**Adjusting pressure to reach a set volume per atom in Cr3MoO8 (Cmmm)**

The aim was to find the pressure at which the volume per atom of Cr3MoO8 (Cmmm) reached 10.17 Å³, within 0.01 Å³. Calculations with PBE in Quantum ESPRESSO were used to answer this. Runs were possible only at the following settings: 0, 1.5, 3 and 6 GPa.

Starting at 0 GPa, the calculated value was 10.24 Å³. At this point the result was too high. It is known that pressure lowers the volume per atom. The search therefore moved to 3 GPa, which gave 10.10 Å³. From the last two runs, a linear estimate placed the target near 1.5 GPa. The nearest available setting, 1.5 GPa, gave 10.17 Å³. This met the tolerance, and no further runs were needed. In total, three runs were made.